Problem: find the biaxial strain in the (001) plane for which the volume per atom of AlRu (CsCl type) is 13.215 Å³, within 0.030 Å³. Method: calculations with PBE, carried out in CP2K. Only the settings -2.4, -1.2, 0, +1.2 and +2.4 % are available for the runs, so the answer has to be one of these.

We start at 0 %. The result is 13.538 Å³. The value so far is too high. Since stretching a crystal usually gives it more volume, the next setting to try is -1.2 %, which gives 13.368 Å³. A straight line through the last two runs reaches the target at about -2.3 %. The nearest available setting is -2.4 %, which gives 13.206 Å³. That result is close enough to 13.215 Å³, and the search stops after three runs.